## Search over pressure for a chosen volume per atom in SiS2 (I-42d)

This section records a search for the pressure that brings the volume per atom of SiS2 (I-42d) to 19.603 Å³, with a tolerance of 0.200 Å³. All runs use MS1 in VASP 6.6.1. Calculations are available only at the following settings: 0, 1.5, 3 and 6 GPa.

A first calculation at 0 GPa gives 23.010 Å³. As the result to date is too high, and because pressure lowers the volume per atom, the search moves to 1.5 GPa. This gives 21.922 Å³. The last two runs, joined by a straight line, point to about 4.7 GPa. The nearest setting that can be used is 6 GPa, giving 19.640 Å³. The result agrees with the target of 19.603 Å³ within the tolerance, so the search stops here.